We look for a crystal with a mean nearest-neighbour distance of 2.499 Å, give or take 0.030 Å, among 17 crystals of space group P6_3/mmc. The calculations use SevenNet-l3i5 in SevenNet and are done for one candidate at a time.

The table below lists the candidates with their mean atomic mass, which is already known.

```
candidate,mean atomic mass (u)
GdAgPb,157.4
ScZn4InO7,41.0
LaAlSe3,80.6
YGaO3,41.3
Ti4AlN3,32.6
CoNiGe,63.4
Hf2InC,121.0
MnCoGe,62.2
Hf2VRe3,161.1
Co2Si,48.7
Ta3SiC2,99.2
AlInO3,38.0
Ge,72.6
RuPbO3,71.3
ZrMn2,67.0
NiPtSi,94.0
CaAgAs,74.3
```

We can be guided by a trend seen before in crystals of space group P6_3/mmc: those with a higher mean atomic mass mostly have a larger mean nearest-neighbour distance.

We start with Ti4AlN3. The calculation gives 2.190 Å. Too low. We therefore choose Ge, whose mean atomic mass is higher (72.6 u), and find 2.491 Å. That matches the target of 2.499 Å, and the search is complete.